This workflow searches 12 crystals that contain niobium for a mean nearest-neighbour distance of 2.20 Å, accepting results within 0.03 Å. Each candidate is calculated in turn with PBEsol in GPAW. Each candidate's mean atomic mass has already been determined and is shown in the following table.

| candidate | structure | mean atomic mass (u) |
|---|---|---|
| Ba3MgNb2O9 | P-3m1 | 51.07 |
| NbGa2Ni9 | P4/mmm | 63.38 |
| Nb6InPb | Pm-3 | 109.93 |
| TaNbRe2 | C2/m | 161.57 |
| NbVC2 | R-3m | 41.97 |
| NbCoB | P-62m | 54.22 |
| CaNbO3 | R-3c | 36.20 |
| Li2Nb3TeS6 | Amm2 | 51.05 |
| HfTiNb2Si8 | Imm2 | 53.07 |
| Ba2NbSbTe6 | P-3m1 | 125.49 |
| ZrNbMo2Si4 | Pmmm | 61.05 |
| NbN | wurtzite | 53.46 |

The search draws on a trend seen in earlier results for crystals that contain niobium, where a higher mean atomic mass mostly comes with a larger mean nearest-neighbour distance.

For the first candidate, HfTiNb2Si8, the result is 2.51 Å.

Too high. The next choice is CaNbO3, whose mean atomic mass of 36.20 u is lower, and it yields 2.08 Å.

Linear estimate for the mean atomic mass at the target: about 40.91 u. Nearest remaining candidate: NbVC2, at 41.97 u, giving 2.13 Å.

Since the value is too low, Li2Nb3TeS6 is tried next because of its higher mean atomic mass of 51.05 u. Its result is 2.47 Å.

The search ends here without a match. On the basis of the results so far and the rule guiding the search, the wanted crystal should have a mean atomic mass between 41.97 u and 51.05 u, but none of the candidates not yet calculated falls in that range. The closest result was that of NbVC2, at 2.13 Å.